Among 11 crystals of three elements I want to find one with a bulk modulus of 91.90 GPa, within 7.00 GPa. The bulk modulus is computed with PBEsol in the unnamed plane-wave code for one candidate after another. I start from the volume per atom of the candidates, which is known from earlier calculations:

| candidate | volume per atom (Å³) |
|---|---|
| BaZnO2 (Cmcm) | 15.14 |
| Ga2In5N7 (R3m) | 14.31 |
| Ga2In5As7 (R3m) | 26.62 |
| ZrAlC2 (R-3m) | 11.30 |
| GaIrO4 (I4_1md) | 10.27 |
| SrAuGe3 (I4mm) | 21.25 |
| Co2AgMo (P4/mmm) | 12.76 |
| AlCu2Pt (P-3m1) | 13.26 |
| CuGe2As3 (Cc) | 21.82 |
| TiGaRu2 (P4/mmm) | 13.65 |
| Zn2CdO3 (P6_3mc) | 13.09 |

Earlier results for crystals of three elements show that those with a larger volume per atom mostly have a lower bulk modulus. I use this to guide my choice.

To begin, I calculate AlCu2Pt and obtain a bulk modulus of 173.79 GPa. Too high, then. I move to SrAuGe3, whose volume per atom is larger at 21.25 Å³, and get 75.06 GPa. The result is too low. The next candidate should have a smaller volume per atom, so I take BaZnO2, with 15.14 Å³, and obtain 101.04 GPa. This is where the search ends without a match. The rule and the results both point to a volume per atom between 15.14 Å³ and 21.25 Å³, and no untried candidate has one there. The nearest result belongs to BaZnO2, at 101.04 GPa.